Biaxial strain in the (11-20) plane required for a target mean nearest-neighbour distance in MnBiO3 (R3m)

Target: a mean nearest-neighbour distance of 2.041 Å for MnBiO3 (R3m), within 0.001 Å. Parameter: biaxial strain in the (11-20) plane. Method: PET-OMat-S in UPET 0.3.1. Only the settings -3, -2, -1 and 0 % can be run.

At 0 %, the calculated value is 2.048 Å. Stretching a crystal usually moves its atoms apart, and the value so far is too high. The next run accordingly uses −1 % and yields 2.041 Å. This meets the target: at −1 % the value is 2.041 Å, after two runs in total.